Among 14 crystals that contain sulfur, you look for a band gap of 1.424 eV, with a tolerance of 0.080 eV. The calculations run one by one in VASP with SCAN. The crystal structures were relaxed with PBE before these calculations.

Here is the known mean atomic mass of each candidate.

| candidate | structure | mean atomic mass (u) |
|---|---|---|
| ZnHg2Te2S | P3m1 | 125.64 |
| AlGaIn2S6 | R3 | 51.87 |
| Zn6TeSe2S3 | P3m1 | 64.50 |
| SnBiSbS4 | I-4m2 | 82.53 |
| Hf2S | P6_3/mmc | 129.68 |
| LiBS2 | R3m | 20.47 |
| HfSnS4 | Cmmm | 70.91 |
| Hg6TeSe2S3 | P3m1 | 132.11 |
| PbS | rock salt | 119.63 |
| Ge3Se2S | P-3m1 | 67.98 |
| HfSiGeS6 | P2 | 52.40 |
| CdPbTeS | R3m | 119.82 |
| Li2ZnSnS4 | I-42m | 40.78 |
| HfAu2S3 | Cc | 111.44 |

Earlier results for crystals that contain sulfur show that a higher mean atomic mass mostly goes with a smaller band gap. We use this to choose the next candidate.

The search begins with Li2ZnSnS4. The calculation yields a band gap of 2.109 eV.

To bring the value down, you take HfSnS4, with a higher mean atomic mass (70.91 u), and obtain 0.000 eV.

A linear estimate from the last two results points to a mean atomic mass near 50.57 u. The closest remaining candidate is AlGaIn2S6 (51.87 u), which yields 1.156 eV.

None of the untried candidates has a mean atomic mass between 40.78 u and 51.87 u, the range that the results and the search rule point to. The search therefore ends without a match after three runs. The closest value comes from AlGaIn2S6: 1.156 eV.